A series of PBE+D3 calculations with SIESTA was used to identify the biaxial strain in the (001) plane at which the density of AlAs (zinc blende) comes to 3.619 g/cm³, within 0.008 g/cm³. Calculations are available only at the following settings: -3, -2, -1 and 0 %.

The first run, at 0 %, gives 3.601 g/cm³.
It is known that stretching a crystal usually lowers its density. As the value so far was too low, the search moved to -1 %, where the result was 3.639 g/cm³.
The search ends without a setting that meets the tolerance. The target of 3.619 g/cm³ falls between the results obtained at -1 % and 0 %, which are adjacent among the available settings. The nearest value, 3.601 g/cm³, belongs to 0 %. A straight line between the two results would reach the target at about -0.5 %.